Target: a mean nearest-neighbour distance of 1.4553 Å for LiH2ClO (Cmcm), within 0.0030 Å. Setting: share of Li replaced by Na. Method: SevenNet-0 in SevenNet. Calculations are available only at 0, 25, 50, 75 and 100 %.

The search begins at 50 %, with a result of 1.4765 Å. The result is too high. To find the direction, we run at 25 % and obtain 1.4573 Å. This value is close enough to 1.4553 Å. The search is complete after two runs.